Here is the question. At which share of O replaced by F does the density of states near the Fermi level of Ba2MnFeO6 (P4/mmm) reach 0.349 states/eV per atom, within 0.004 states/eV per atom? We answer it with PBEsol calculations in the unnamed code. There are runs at 0, 4.17, 8.33 and 16.67 %. Those are the only settings we can use.

The first run is at 16.67 %. It gives 0.267 states/eV per atom. At the extreme setting used first, the computed value is too low. The remaining settings lie on a single side, and 8.33 % is taken next. It gives 0.306 states/eV per atom. Still short of the target, though moving the right way. At 0 % we get 0.348 states/eV per atom. That is close enough to the target. The search took three runs.